**Adjusting the pressure to obtain a chosen lattice parameter a for SrGeO3 (cubic perovskite)**

This part of the report searches for the pressure that gives SrGeO3 (cubic perovskite) a lattice parameter a of 3.7925 Å, within 0.0060 Å, based on calculations with r2SCAN in VASP 6.6.1. Only the settings 0, 5, 10 and 15 GPa were available for the runs.

I started with a run at 15 GPa, which gives 3.7255 Å. It is known that pressure usually shortens the lattice parameters. As the current value was too low, this pointed towards 10 GPa, and that run returned 3.7505 Å. A linear estimate from the last two runs puts the target near 1.6 GPa, so I chose the nearest available setting, 0 GPa, where the result is 3.8094 Å. The last two runs give a straight line that meets the target at roughly 2.9 GPa, and the run at the closest available setting, 5 GPa, gives 3.7781 Å. Neither 0 GPa nor 5 GPa meets the tolerance, although the target of 3.7925 Å lies between their results and the two settings are neighbours. The closest result is 3.7781 Å, from 5 GPa. Drawing a straight line between both results gives about 2.7 GPa for the target.